## Screening of crystals with the half-Heusler structure that contain ruthenium for a chosen value of the volume per atom

The aim is to find, among 12 crystals with the half-Heusler structure that contain ruthenium, one with a volume per atom of 14.8 Å³ to within 0.2 Å³. I compute the volume per atom for one candidate at a time using PBEsol in GPAW. For guidance, the table below gives the known mean atomic mass of each candidate.

| candidate | mean atomic mass (u) |
|---|---|
| HfRuSi | 102.5 |
| AlCuRu | 63.9 |
| TiRuSb | 90.2 |
| VRuSi | 60.0 |
| RuSiGe | 67.3 |
| TiRuTe | 92.2 |
| TaRuSb | 134.6 |
| NiRuSi | 62.6 |
| ZrRuSb | 104.7 |
| CoRuSi | 62.7 |
| RuMoSi | 75.0 |
| NbRuSb | 105.2 |

For crystals with the half-Heusler structure that contain ruthenium, earlier results indicate that the volume per atom is mostly larger where the mean atomic mass is higher. This guides my choice.

The first candidate is NbRuSb, for which I obtain 19.0 Å³. The result exceeds the target. I therefore choose NiRuSi, whose mean atomic mass is lower at 62.6 u, and obtain 13.6 Å³. From a linear estimate based on the last two results, I expect the target near a mean atomic mass of 72.1 u. The nearest remaining candidate is RuMoSi, at 75.0 u, which yields 15.9 Å³. A straight line through the last two results puts the target at a mean atomic mass of about 69.1 u. Of the remaining candidates, RuSiGe (67.3 u) comes closest and gives 15.9 Å³. With the result above the target, I move to CoRuSi, whose mean atomic mass of 62.7 u is lower. The calculation gives 13.5 Å³. Following a straight line through the last two results, the target should lie near a mean atomic mass of 65.2 u. The closest remaining candidate, AlCuRu at 63.9 u, gives 14.8 Å³. I therefore take this crystal as the one I was looking for, since its result meets the target within the tolerance. In total I made six runs.